### Selection of a crystal by minimum direct gap from crystals that contain tellurium

This search runs through 12 crystals that contain tellurium one at a time, calculating the minimum direct gap with HSE06 in VASP, until one gives 3.645 eV within 0.100 eV. The crystal structures were relaxed beforehand with PBEsol.

For each candidate, the mean atomic mass is known in advance. The table lists it.

| candidate | structure | mean atomic mass (u) |
|---|---|---|
| Cd5TeSe4 | Imm2 | 101 |
| Zn3BeTe4 | P3m1 | 89 |
| Sc2GeTe3Se | Imm2 | 89 |
| Mg5TeSe4 | Imm2 | 57 |
| K2TeCl6 | Fm-3m | 46 |
| HgZnTe2 | P3m1 | 130 |
| Pb7TeSe6 | C2/m | 147 |
| BeTe | zinc blende | 68 |
| Cd3Hg2Te5 | I-4m2 | 138 |
| CdHg2Te3 | Imm2 | 149 |
| Cd7HgTe2S6 | P3m1 | 90 |
| Mg4HgTe5 | R3m | 94 |

For crystals that contain tellurium, earlier results link a higher mean atomic mass to a smaller minimum direct gap in most cases. Candidates are chosen with this in mind.

The search starts with Sc2GeTe3Se, which gives 0.906 eV.

Too low. A crystal with a lower mean atomic mass is chosen, K2TeCl6 (46 u), and gives 3.578 eV.

With this result inside the tolerance, the crystal is identified and the search is complete after two runs.